Task: determine the pressure for which the mean nearest-neighbour distance of TiNiSi (half-Heusler) equals 2.3399 Å to within 0.0030 Å, using r2SCAN calculations in VASP. The runs are restricted to 0, 5, 10 and 15 GPa, and no other settings are available.

The first run, at 0 GPa, gives 2.3994 Å.

So far the result is too high, and pressure usually brings the atoms closer together. This points to 5 GPa, where we obtain 2.3775 Å.

A straight line through the last two runs reaches the target at about 13.6 GPa. The nearest available setting is 15 GPa, which gives 2.3402 Å.

This falls within the tolerance, which ends the search.